# Target longitudinal speed of sound of MoP (WC type): scan over pressure

Calculations with PBEsol in VASP were run for MoP (WC type) to find the pressure giving a longitudinal speed of sound of 7.854 km/s, within 0.020 km/s. Runs could be carried out only at 0, 2, 4, 6 and 8 GPa.

At 2 GPa, the first calculation gave 7.701 km/s. The value was below the target. Since a single run gave no direction, we tried 0 GPa next, which gave 7.619 km/s.

The last two runs, joined by a straight line, pointed to about 5.7 GPa. The next run was therefore made at 6 GPa, the nearest available setting, and gave 7.856 km/s. That result was close enough to 7.854 km/s, so the search stopped after three runs.